Search over biaxial strain in the (001) plane for a target Fermi velocity in CuO (P4_2/mmc)

This section determines the biaxial strain in the (001) plane at which CuO (P4_2/mmc) has a Fermi velocity of 3.068 ×10⁵ m/s, within 0.006 ×10⁵ m/s, using PBE in GPAW 26.7.0. For this search, the permitted settings are -1.5, 0, +1.5 and +3 % and no others.

At 0 %, the first run gives 2.985 ×10⁵ m/s.

With the value below the target and only one run so far, a second run at +1.5 % is needed. It yields 3.023 ×10⁵ m/s.

Drawing a straight line through the last two results puts the target near +3.3 %, so the next run is at +3 %. It gives 3.067 ×10⁵ m/s.

That is close enough to 3.068 ×10⁵ m/s, so the search stops after three runs.